## Screening films with (11-20) faces that contain rhodium for a target work function

Out of 8 films with (11-20) faces that contain rhodium, the goal is one with a work function of 4.552 eV, within 0.010 eV. Candidates are calculated one after another with PBE in Quantum ESPRESSO.

The mean nearest-neighbour distance of every candidate is available from previous calculations, listed below.

| candidate | crystal structure | film | mean nearest-neighbour distance (Å) |
|---|---|---|---|
| CoRh2(11-20) | – | 8 Å, Co at the surface | 2.495 |
| PdRh2(11-20) | – | 8 Å, Pd at the surface | 2.674 |
| CoRh(11-20) | R-3m | 5.3 Å | 2.482 |
| Rh2Mo(11-20) | – | 8 Å, Mo at the surface | 2.599 |
| RhRu(11-20) | R-3m | 5.4 Å | 2.557 |
| PtRh(11-20) | R-3m | 5.5 Å | 2.631 |
| CuRh(11-20) | WC type | 8.0 Å | 2.531 |
| Rh(11-20) | – | 8 Å, Rh at the surface | 2.592 |

Earlier results for films with (11-20) faces that contain rhodium show that those with a larger mean nearest-neighbour distance mostly have a larger work function. That is a useful guide when choosing the next candidate.

First up is PtRh(11-20), with a work function of 5.113 eV. Too high. A smaller mean nearest-neighbour distance should help, so CoRh2(11-20) is next, with a mean nearest-neighbour distance of 2.495 Å, and it gives 4.457 eV. Drawing a straight line through the last two points, the target sits near a mean nearest-neighbour distance of 2.515 Å. The closest remaining crystal is CuRh(11-20), at 2.531 Å, which gives 4.472 eV. We are below the target, so I chose Rh(11-20), which has a larger mean nearest-neighbour distance (2.592 Å). The calculation gives 4.555 eV. So this crystal is the one, found after four runs.